## Candidates among sheets that contain oxygen with a prescribed net spin moment per atom

Among 10 sheets that contain oxygen, a crystal with a net spin moment per atom of 0.34 μB, within 0.02 μB, is sought. Calculations with PBE+D3(BJ) in VASP 6.6.1 are carried out for one candidate after another.

Values of the density of states near the Fermi level from earlier calculations are given below for all candidates.

| candidate | form | DOS within 0.2 eV of the Fermi level (states/eV per atom) |
|---|---|---|
| VBrO | 2 layers | 0.772 |
| VClO | 2 layers | 0.743 |
| FeCoO4 | 2 layers | 0.601 |
| CrCo3O8 | single layer | 0.753 |
| Mn3CrO8 | single layer | 0.331 |
| VMn3O8 | 2 layers | 0.291 |
| CoSO | 2 layers | 1.170 |
| Ca2FeClO3 | 2 layers | 0.363 |
| CoO2 | 2 layers | 0.761 |
| MnCo2O6 | single layer | 0.740 |

The choice was guided by earlier results for sheets that contain oxygen, in which the net spin moment per atom is mostly smaller where the density of states near the Fermi level is higher. The calculation for the first candidate, FeCoO4, yields 0.50 μB. With the result too high, CoO2 is taken next, as its density of states near the Fermi level of 0.761 states/eV per atom is higher. It gives 0.33 μB. The target 0.34 μB is thereby met, so this crystal was taken as the one looked for.